# Looking among crystals of four elements for one with a given formation energy

Here the task is to pick, out of 14 crystals of four elements, one whose formation energy is -1.567 eV/atom, within 0.070 eV/atom. Each candidate is run separately with PBE in Quantum ESPRESSO. Here is the mean nearest-neighbour distance for each candidate, taken from earlier calculations:

| candidate | mean nearest-neighbour distance (Å) |
|---|---|
| MgCu2SiO4 (P-3m1) | 1.86 |
| ZrTa2NbN4 (P3m1) | 2.01 |
| BaMnPbBi (Imm2) | 3.12 |
| Cs2Rb2PI (R-3m) | 3.56 |
| Ti2TaCo3Ge3 (Amm2) | 2.47 |
| Mg2BeHg2Te5 (R3m) | 2.73 |
| InBTeF4 (F-43m) | 1.92 |
| Hf2Nb2MoC5 (R-3m) | 2.25 |
| NbPb2SbO6 (Amm2) | 2.00 |
| Ba2SrTi3O9 (Amm2) | 2.06 |
| CsAlSO (Pmm2) | 2.24 |
| MgCu2SiSe4 (P-3m1) | 2.34 |
| Al8Ag2PtRu (C2) | 2.63 |
| InNiAuSn (P3m1) | 2.65 |

For crystals of four elements, earlier results suggest that a larger mean nearest-neighbour distance usually comes with a higher formation energy, so the choice follows that trend. I began with InBTeF4 and got a formation energy of -1.984 eV/atom. With the last result too low, CsAlSO follows (mean nearest-neighbour distance 2.24 Å, which is larger), and it gives -1.519 eV/atom. With that, the search is over, since this crystal meets the target within tolerance.